Calculations (LDA, Quantum ESPRESSO) are used to find at which biaxial strain in the (001) plane the maximum zone-centre phonon frequency without LO shift of Si2GeSn (P-4m2) equals 386 cm⁻¹, to within 1 cm⁻¹. Only the settings -2.4, -1.2, 0, +1.2 and +2.4 % are available for calculation.

The first run is made at 0 %. Result: 379 cm⁻¹. Too low, but one run does not show which way to go. At -2.4 %, 390 cm⁻¹ is obtained. The last two runs, joined by a straight line, put the target near -1.5 %. At -1.2 %, the nearest available setting, 386 cm⁻¹ is obtained. This falls within the tolerance, so no further settings were tried.